Task: among 10 crystals of space group Imm2 that contain arsenic, find one with a bulk modulus of 47.4 GPa ± 0.8 GPa. Candidates are calculated one by one with PBEsol in the unnamed plane-wave code.

The mean nearest-neighbour distance of each candidate, taken from earlier calculations, is listed below.

| candidate | mean nearest-neighbour distance (Å) |
|---|---|
| AlGa2AsN2 | 2.01 |
| In5AsP3N | 2.46 |
| Al3SbAsP | 2.47 |
| Ga2InAsP2 | 2.40 |
| Al5Sb2As3 | 2.50 |
| In5Sb3As2 | 2.70 |
| In5As4P | 2.60 |
| In5SbAs4 | 2.65 |
| In5AsP4 | 2.55 |
| In5As2P3 | 2.56 |

Among crystals of space group Imm2 that contain arsenic, earlier results indicate that a larger mean nearest-neighbour distance mostly goes with a lower bulk modulus. The choice of candidates was guided by this. Starting with In5AsP4, a bulk modulus of 64.4 GPa is obtained. Since the result is too high, In5Sb3As2 follows, its mean nearest-neighbour distance being larger at 2.70 Å. It gives 47.0 GPa. With this result the search ends, since this crystal is the one being looked for.